The question is which pressure gives TiRu (CsCl type) a linear thermal expansion coefficient at 300 K of 5.89 ×10⁻⁶/K, to within 0.05 ×10⁻⁶/K. I answered it with PBEsol calculations in Quantum ESPRESSO 7.5. Runs are only available at 0, 3, 6 and 9 GPa.

The first run, at 0 GPa, gives 6.35 ×10⁻⁶/K.

The value from the first run, at the edge of the available settings, is too high. That leaves one direction only, and 3 GPa gives 5.92 ×10⁻⁶/K.

Close enough to 5.89 ×10⁻⁶/K, so that ends the search after two runs.